For SnO2 (rutile), the strain along [001] under uniaxial stress is sought at which the band gap equals 0.763 eV, within 0.020 eV. Calculations with PBEsol, carried out in VASP, provide the answer. Calculations can be performed only at the following settings: -3, -1.5, 0, +1.5 and +3 %.

At -1.5 %, the starting point, the result is 0.980 eV. The result lies above the target. To establish which way to move, a second run is made at 0 %, yielding 0.876 eV. A straight line through the last two runs reaches the target at about +1.6 %. The nearest available setting is +1.5 %, which gives 0.773 eV. This value lies within the tolerance, so no further runs are needed.